Which of 12 crystals of three elements has an effective hole mass of 0.401 mₑ, to within 0.070 mₑ, is determined by calculating one candidate after another with r2SCAN in the unnamed code.

The candidates are listed below together with their minimum direct gap, taken from earlier calculations.

```
candidate  structure  minimum direct gap (eV)
Si7GeC8           Pm                     2.41
Na6BiSb        P-6m2                     0.56
GaIn3N4           Cm                     0.33
LuTaO4        Cmc2_1                     4.35
InAgS2         I-42d                     0.82
HfGeO4          C2/m                     4.53
Zr3GeO8         Pmmm                     1.60
Cs3Bi2Br9      P-3m1                     2.88
In5AsP4          R3m                     0.71
CaCu2Te2       P-3m1                     1.50
Sc3AlN4           Pm                     2.02
TiSiC2           R3m                     1.65
```

In earlier results for crystals of three elements, the minimum direct gap and the effective hole mass mostly increase together. This relation, limited to crystals of three elements, served as a guide in the search. The calculation for Si7GeC8, chosen as the first candidate, gives 0.674 mₑ. Since the value is too high, the search moves to a smaller minimum direct gap. For Sc3AlN4, with 2.02 eV, 0.423 mₑ is obtained. This is within the tolerance of the target, 0.401 mₑ, and this crystal is therefore identified as the one sought. The search ended after two runs.